## Finding the biaxial strain in the (001) plane at which TaWN2 (Cm) has the strain normal to the plane we want

The goal is a strain normal to the plane of 1.9 % for TaWN2 (Cm), within 0.2 %. We look for the biaxial strain in the (001) plane that gives it. The runs use MACE-MPA-0 in MACE. Nothing between the listed points is computed. The available settings are -1.6, -0.8, +0.8 and +1.6 %.

Start with +0.8 %. The value comes out at −0.9 %. Right now we are too low. From physics, a crystal that is stretched in a plane usually gets thinner across it. So the next run should use −0.8 %. That run gives 0.9 %. From a straight line through the last two runs, the target sits at roughly −1.69 %. Running at −1.6 %, the closest option, gives 1.9 %. That is close enough to the target. The search took three runs.